Finding a given Debye temperature within crystals of space group P4/mmm

One at a time, 12 crystals of space group P4/mmm are calculated with PBEsol in the unnamed plane-wave code until one reaches a Debye temperature of 637 K, within 20 K.

The mean nearest-neighbour distance of every candidate is known from earlier calculations:

| candidate | mean nearest-neighbour distance (Å) |
|---|---|
| Nb2CoRu | 2.663 |
| AlCu2Mo3 | 2.632 |
| Nb2RuMo | 2.738 |
| Al6CuW | 2.711 |
| TiFePb2O6 | 2.065 |
| Ca3MgO4 | 2.233 |
| Ti2TaRu3 | 2.654 |
| InCuAu2 | 2.836 |
| Ta2Al5Cu | 2.686 |
| Sc2GaN3 | 2.169 |
| AlCo2Mo | 2.473 |
| HfVB2 | 2.258 |

For crystals of space group P4/mmm, earlier results show mean nearest-neighbour distance and Debye temperature mostly moving in opposite directions. A larger mean nearest-neighbour distance therefore points to a lower Debye temperature.

First calculated is Al6CuW: 301 K.

A smaller mean nearest-neighbour distance should raise the result, so Ca3MgO4 (2.233 Å) follows and gives 701 K.

A linear estimate gives a mean nearest-neighbour distance of about 2.309 Å for the target. Among those left, HfVB2 with 2.258 Å is closest, and its value is 531 K.

After three runs, the search stops without a result. The results and the search rule place the wanted mean nearest-neighbour distance between 2.233 Å and 2.258 Å. None of the untried candidates lies in this interval. The nearest value came from Ca3MgO4: 701 K.